The question addressed was which of 11 films with (010) faces that contain oxygen attains an electron affinity of 5.145 eV, within 0.100 eV. The electron affinity was calculated successively for single candidates, using HSE06 with the unnamed plane-wave code. Structural relaxation had been performed with PBE before the calculations reported here.

The band gap of each candidate is known from earlier calculations and is listed below.

```
candidate         crystal structure                     film  band gap (eV)
MgCd3O4(010)                     Cm                    8.9 Å          2.216
Mg3Zn4Cd2O9(010)                  –  15 Å, Cd at the surface          2.269
Sc2TaNbO8(010)                 Cmmm                   10.4 Å          3.437
Mg2ZnO3(010)                   Immm                    8.6 Å          3.937
Mg3Zn2O5(010)                  Immm                    8.6 Å          3.919
MgZn2O3(010)                   Imm2                    4.9 Å          3.418
Li2TiCoO4(010)                 C2/m                    5.9 Å          3.739
TiO2(010)                      Pbca                   13.9 Å          3.786
TiZnO3(010)                  Pna2_1                    5.1 Å          4.546
MgWO4(010)                     P2/c                    5.8 Å          5.416
HfSnO4(010)                    Cmmm                   13.8 Å          3.346
```

The selection is guided by earlier results for films with (010) faces that contain oxygen, in which a larger band gap mostly went with a smaller electron affinity.

The calculations began with TiZnO3(010), whose electron affinity came out as 2.982 eV. Since the last result was too low, a candidate with a smaller band gap was taken. For HfSnO4(010) (3.346 eV), 5.202 eV was obtained. This crystal meets the tolerance and is recorded as the result of the search, which required two runs.